To find the biaxial strain in the (0001) plane that brings the band gap of Zn2CdSeS2 (P3m1) to 2.21 eV, within a tolerance of 0.01 eV, a sequence of mBJ calculations was run with VASP. The structures had been optimised beforehand with PBEsol, a different method from that of the present calculations. Calculations are available only at -2.4, -1.2, 0, +1.2 and +2.4 %, so the answer has to be drawn from these settings.

The search begins at +2.4 %, where the result is 2.26 eV.

A value that is too high at the very end of the range leaves only the settings on one side to be tried, and the search accordingly moved to 0 %, where the result was 2.15 eV.

Linear estimation from the two most recent results places the target near +1.3 %. The closest setting on offer is +1.2 %, where the result is 2.21 eV.

This value is within the tolerance of the target, so no further runs were needed, and the search was complete after three runs.

Taken together, these calculations are summarized below in the order in which they were made.

```
strain (%)  band gap (eV)
2.4                  2.26
0                    2.15
1.2                  2.21
```